## Looking for the right longitudinal speed of sound among elemental crystals

In this exercise, we search 9 elemental crystals for one with a longitudinal speed of sound of 4.53 km/s, to within 0.20 km/s. Each candidate is calculated separately with PET-OMAD-S in UPET 0.3.1. From earlier calculations we already know the mean nearest-neighbour distance of every candidate. Here they are:

```
candidate  structure  mean nearest-neighbour distance (Å)
Os               hcp                                2.668
Hf               hcp                                3.094
Nb               bcc                                2.835
Si             Pm-3m                                2.510
Hf               fcc                                3.128
Ru               fcc                                2.664
Ir              R-3m                                2.699
Zr               hcp                                3.148
Be               hcp                                2.202
```

Earlier results tell us something useful here: among elemental crystals, the longitudinal speed of sound is mostly lower when the mean nearest-neighbour distance is larger. The choice of candidates follows this trend.

The first candidate is Ru, and its longitudinal speed of sound comes out as 6.91 km/s.

Too high. Next is Nb, whose mean nearest-neighbour distance is larger, at 2.835 Å. Its result is 4.49 km/s.

This is within the tolerance, so this crystal is the one we were looking for.